This search looked for the biaxial strain in the (001) plane that brought the mean nearest-neighbour distance of Ba2NbSnO6 (P4/mmm) to 2.1919 Å, with a tolerance of 0.0008 Å, using PBEsol in GPAW 26.7.0. The workflow allowed runs at -2.25, -1.5, -0.75 and 0 % and at no other settings.

The search began at 0 %, which gave 2.2075 Å. The current value was too high, and stretching a crystal usually moves its atoms apart. Accordingly, -1.5 % was chosen as the next setting. Its run gave 2.2001 Å. The direction was right but the distance too short, so -2.25 % was tried next and gave 2.1917 Å. The tolerance was met at this point, and the search ended.